# Finding a crystal among crystals that contain carbon that has the wanted bulk modulus

The aim is to find, among 14 crystals that contain carbon, one with a bulk modulus of 98.44 GPa, within 7.00 GPa. We calculate the bulk modulus for one candidate at a time with PET-OMat-S in UPET. The formation energy of every candidate is already known from earlier calculations:

| candidate | formation energy (eV/atom) |
|---|---|
| TaNb5CN2 (Cm) | −0.756 |
| V4MoAs4C (P3m1) | −0.303 |
| Ge7C (Cm) | 0.274 |
| ZrNbCN (Pmmm) | −1.081 |
| SiC (wurtzite) | −0.257 |
| ScNbC2 (R-3m) | −0.624 |
| ZrHfSi8C10 (Cm) | −0.131 |
| ScWC2 (P6_3/mmc) | −0.468 |
| RuBC (P6_3mc) | 0.259 |
| Si2C (Fd-3m) | 0.678 |
| HfNb4C3 (P6_3/mmc) | −0.455 |
| HfTaNbC3 (Imm2) | −0.749 |
| Zr2CN (P4/mmm) | −1.417 |
| Zr2TaNbC2N2 (Pc) | −1.134 |

The choice is guided by earlier results for crystals that contain carbon, where the bulk modulus is mostly lower when the formation energy is higher.

The first candidate is HfTaNbC3, with a bulk modulus of 276.12 GPa.

That is too high, so next comes a crystal with a higher formation energy: Si2C, at 0.678 eV/atom. It gives 101.28 GPa.

This crystal is the one we were after, and the search ends.